The band gap of In2O3 (R-3c) is to be brought to 1.59 eV, within 0.02 eV, by choosing the thickness of a film with (0001) faces. revPBE calculations in Quantum ESPRESSO 7.5 are used. Structure relaxation was done earlier, with PBEsol. The possible settings are 7.3, 9.7, 12.1 and 14.6 Å. Values between them were not calculated.

The first run is made at 14.6 Å. The result is 1.39 eV. A result that is too low at an extreme setting leaves settings on one side only. The search therefore continued with 12.1 Å. This run gave 1.44 eV.

The target is still further on. The next run is made at 9.7 Å. It gives 1.59 eV. The result lies within the tolerance. No further runs were needed.